## Target elastic constant C33 across crystals that contain carbon

Target: an elastic constant C33 of 441.19 GPa, within 20.00 GPa. Candidates: 17 crystals that contain carbon. Method: PET-OMAD-S in UPET 0.3.1, one candidate per run. The table lists the formation energy for each candidate, taken from earlier calculations.

| candidate | formation energy (eV/atom) |
|---|---|
| HfAlC2 (P4/mmm) | -0.11 |
| TaNb2C3 (P-3m1) | -0.65 |
| Hf4Ti2CN5 (P-3m1) | -1.67 |
| TiWC (P3m1) | -0.54 |
| Si3Sn2C3 (R3m) | 0.37 |
| SiC3 (P-4m2) | 0.39 |
| Y6SiPbC2 (P4/mmm) | -0.60 |
| Si6SnC (R3m) | 0.24 |
| CdCN2 (I-42d) | 0.08 |
| NaCdC12 (P6/mmm) | 0.02 |
| ZrVC2 (P4/mmm) | -0.55 |
| Ti3Nb2CN4 (R3m) | -1.47 |
| Ti3Si5C8 (P-4) | -0.08 |
| Ti2VCN2 (P3m1) | -1.45 |
| GeSn2Pb4C (P-4m2) | 0.66 |
| Sc2AlC2 (I4/mmm) | -0.46 |
| YTaC2 (R-3m) | -0.57 |

The choice draws on earlier results for crystals that contain carbon: there, a higher formation energy usually comes with a lower elastic constant C33.

Candidate one is TiWC, at 410.15 GPa.

The value falls short of the target, which points to a lower formation energy. TaNb2C3, with -0.65 eV/atom, gives 416.56 GPa.

Since the result lies below the target, Ti2VCN2 comes next, with a lower formation energy of -1.45 eV/atom. Its value is 447.76 GPa.

With this result, the crystal sought is found after three runs.